## Screening of crystals that contain tungsten for bulk modulus

Which of 9 crystals that contain tungsten has a bulk modulus of 64.6 GPa, within 6.0 GPa? To answer this, the bulk modulus is calculated for one candidate at a time with SevenNet-0 in SevenNet 0.13.0. Known from earlier calculations, the volume per atom of the candidates is as follows.

```
candidate         volume per atom (Å³)
GaWS4 (C2/m)                     20.24
Ti2WSi2 (P4/mbm)                 15.01
HfWN2 (P-3m1)                    10.66
RhW (WC type)                    15.29
Nb2VW3 (Cmmm)                    16.42
Re2WMo5 (P-4m2)                  15.87
W2MoSi3Ge3 (Cm)                  14.54
Ti2V2WMo (C2/m)                  16.14
VWSiN (Pmm2)                     12.54
```

For crystals that contain tungsten, earlier results indicate that the bulk modulus is mostly lower where the volume per atom is larger. This trend guides the choice.

As a starting point, Ti2WSi2 is calculated, giving a bulk modulus of 172.0 GPa.

This is too high, so a crystal with a larger volume per atom comes next: Nb2VW3, whose volume per atom is 16.42 Å³. It gives 248.8 GPa.

The rule of thumb fails for Nb2VW3, whose result moved away from the target, indicating that the volume per atom does not account for everything. More candidates follow. Since the result exceeds the target, the next candidate is GaWS4, with a larger volume per atom of 20.24 Å³. Its result is 64.7 GPa.

That crystal meets the target of 64.6 GPa, and the search stops here.